Target formation energy for PtAs2 (Pa-3): search over share of Pt replaced by Pd

The aim is to find the share of Pt replaced by Pd at which PtAs2 (Pa-3) has a formation energy of -0.5333 eV/atom, to within 0.0100 eV/atom. Calculations use r2SCAN in GPAW 26.7.0. Runs are possible only at 0, 25, 50, 75 and 100 %, so the answer is limited to these settings.

We start at 75 % and obtain -0.4122 eV/atom. The first value is too high, and one point gives no direction. The run at 25 % returns -0.5322 eV/atom. This is within the tolerance, so the search stops here.